The question is which of 12 crystals of space group Pmn2_1 that contain sulfur reaches a band gap of 0.674 eV, with a tolerance of 0.040 eV. Candidates are calculated individually with rev-vdW-DF2 in VASP. The formation energy of each candidate is known from earlier calculations and is listed below.

```json
[
  {"candidate": "MgSnTeS", "formation energy (eV/atom)": -0.8194},
  {"candidate": "CdSe4S", "formation energy (eV/atom)": 0.0296},
  {"candidate": "SiSnS2F2", "formation energy (eV/atom)": -1.4677},
  {"candidate": "Sn2SeS", "formation energy (eV/atom)": -0.5322},
  {"candidate": "ReMoTe2S2", "formation energy (eV/atom)": -0.3910},
  {"candidate": "W2Se3S", "formation energy (eV/atom)": -0.6515},
  {"candidate": "W2TeS3", "formation energy (eV/atom)": -0.7096},
  {"candidate": "WSnS4", "formation energy (eV/atom)": -0.5349},
  {"candidate": "MnGeSeS", "formation energy (eV/atom)": -0.3237},
  {"candidate": "Re2TeS3", "formation energy (eV/atom)": -0.2366},
  {"candidate": "GeSnSeS", "formation energy (eV/atom)": -0.4247},
  {"candidate": "ReWTe2S2", "formation energy (eV/atom)": -0.3228}
]
```

The candidates are crystals of space group Pmn2_1 that contain sulfur. For such crystals of space group Pmn2_1 that contain sulfur, earlier results link a higher formation energy with a smaller band gap in most cases. The choice relies on this link.

The first candidate is SiSnS2F2, with a band gap of 1.149 eV. Above target. Next is MgSnTeS, chosen for its higher formation energy (−0.8194 eV/atom), with the result 0.688 eV. This is within the tolerance. The search ends after two runs with this crystal.